Matching a desired formation energy among crystals that contain yttrium

Calculations with r2SCAN in GPAW, one candidate at a time, are used to find which of 13 crystals that contain yttrium has a formation energy of −3.27 eV/atom, allowing 0.10 eV/atom. For every candidate, the volume per atom is known from previous calculations, as the following table shows.

```
candidate          volume per atom (Å³)
Y3Al3Ni2Pd (P-6)                   18.6
YScInN3 (Imm2)                     12.9
Na3YCl6 (R-3)                      26.4
LaY2AlO6 (Cmc2_1)                  13.8
Y3CF5 (P-62m)                      14.4
NaYS2 (R-3m)                       22.6
Y3GaC (Pm-3m)                      22.9
YSn3 (Cu3Au type)                  25.9
YTiAl2O6 (R3)                      10.3
Na3YCl6 (Fm-3m)                    28.9
LuYIn6 (P4/mmm)                    24.0
YGaSb2 (P3m1)                      35.2
YScInN3 (I4mm)                     13.0
```

Earlier results for crystals that contain yttrium offer a useful guide: among them, a larger volume per atom mostly goes with a higher formation energy. That pattern shapes the choice of which candidate to try.

1. The search starts with Y3GaC, which gives −0.65 eV/atom.
2. The value lies above the target. A smaller volume per atom is needed, and YTiAl2O6, with 10.3 Å³, gives −3.27 eV/atom.

This is within the tolerance of the target value, so this crystal is the answer.